Using PBE in VASP 6.6.1, we search for the biaxial strain in the (0001) plane that gives TaP (WC type) a maximum zone-centre phonon frequency without LO shift of 358.40 cm⁻¹, within a tolerance of 0.50 cm⁻¹. Keep in mind that the runs are limited to -1.2, 0, +1.2 and +2.4 %.

A first run at +1.2 % comes out at 355.34 cm⁻¹. That is too low, and one run cannot tell us which way to go, so we try −1.2 % next. It gives 360.23 cm⁻¹. Drawing a straight line through the last two results, we expect the target at about −0.3 %. At 0 %, the nearest setting we can use, the result is 358.29 cm⁻¹. That is within the tolerance, so the search ends here after three runs.